The aim was to find the share of K replaced by Sr at which KSb2 (C2/m) attained a distance to the site's neighbours of 3.83 Å within 0.01 Å. Calculations were performed with PBE in VASP. Only the settings 0, 8.33, 16.67 and 25 % were available for the calculations.

The starting point was 8.33 %, with a result of 3.86 Å. With the value above the target and only one run available, the direction was unknown. A second run at 0 % gave 3.94 Å.

The previous step moved away from the target. A run on the opposite side, at 16.67 %, yielded 3.85 Å. The last step went in the right direction but not far enough, so the next run was made further on, at 25 %. It gave 3.83 Å. This met the target of 3.83 Å within the tolerance, completing the search after four runs.

All runs described above are listed below in the order in which they were carried out.

```
share replaced (%)  mean distance to neighbours (Å)
8.33                                           3.86
0                                              3.94
16.67                                          3.85
25                                             3.83
```